At what thickness of a film with (111) faces does Cu (fcc) get a mean nearest-neighbour distance of 2.5141 Å, within 0.0020 Å? Calculations with EAM in LAMMPS answer that. Runs were only possible at 4.1, 10.3, 16.5 and 22.7 Å, so the answer is limited to those points.

The first run, at 22.7 Å, gives 2.5478 Å. With the first run at the end of the range already too high, the search could only move one way. Running 16.5 Å gave 2.5446 Å. Since the change was in the right direction but too small, 4.1 Å comes next, with 2.5139 Å. This one is within tolerance: 2.5139 Å at 4.1 Å. That makes three runs in all.